### Searching crystals of space group R-3 for a set maximum zone-centre phonon frequency without LO shift

Which of 10 crystals of space group R-3 had a maximum zone-centre phonon frequency without LO shift of 291.96 cm⁻¹, within 30.00 cm⁻¹? We calculated one candidate after another with MACE-MPA-0 in MACE. Values of volume per atom for all candidates were already available from earlier calculations:

| candidate | volume per atom (Å³) |
|---|---|
| Li2TaSbO6 | 10.90 |
| Ir3RuO8 | 10.15 |
| SiPbB2O6 | 10.61 |
| V2Te3 | 25.04 |
| Fe5CuSe6 | 16.19 |
| Ba2LaTaO6 | 16.62 |
| LaCu3S3 | 19.11 |
| Zr8O13 | 14.56 |
| Li2NbOsS6 | 17.91 |
| Cu2ReMoO6 | 11.22 |

In earlier results for crystals of space group R-3, the maximum zone-centre phonon frequency without LO shift was mostly lower when the volume per atom was larger. The candidates were chosen with this in mind. For the first candidate, SiPbB2O6, the maximum zone-centre phonon frequency without LO shift came out as 1195.66 cm⁻¹. The result was above the target, so V2Te3 came next, at a larger volume per atom of 25.04 Å³. It gave 182.81 cm⁻¹. Since the result was too low, we chose LaCu3S3, with a smaller volume per atom of 19.11 Å³. It gave 298.95 cm⁻¹. This crystal was the one sought, which ended the search.